Here we look for a crystal among 13 crystals with the antifluorite structure with a linear thermal expansion coefficient at 300 K of 36 ×10⁻⁶/K, within 1 ×10⁻⁶/K, calculating the linear thermal expansion coefficient at 300 K with PET-OMAD-S in UPET 0.3.1 candidate by candidate. From earlier calculations, the candidates have the following values of shear modulus.

| candidate | shear modulus (GPa) |
|---|---|
| Li2Se | 23.86 |
| Na2Se | 13.86 |
| Al2Cu | 53.57 |
| Ca2Si | 23.05 |
| Na2O | 29.85 |
| Al2Au | 36.29 |
| Na2S | 15.95 |
| K2S | 10.64 |
| Rb2Te | 5.93 |
| Mg2Ge | 35.31 |
| Mg2Si | 40.95 |
| In2Pt | 26.67 |
| Al2Pt | 45.34 |

In earlier results for crystals with the antifluorite structure, the ones with a higher shear modulus mostly had a smaller linear thermal expansion coefficient at 300 K. This serves as a guide for the search.

The first crystal calculated is Al2Pt. Its linear thermal expansion coefficient at 300 K is 8 ×10⁻⁶/K. That is too low, so the next candidate has a lower shear modulus: Rb2Te, with 5.93 GPa. It gives 36 ×10⁻⁶/K. That matches 36 ×10⁻⁶/K within the tolerance, so this crystal is the one sought, found after two runs.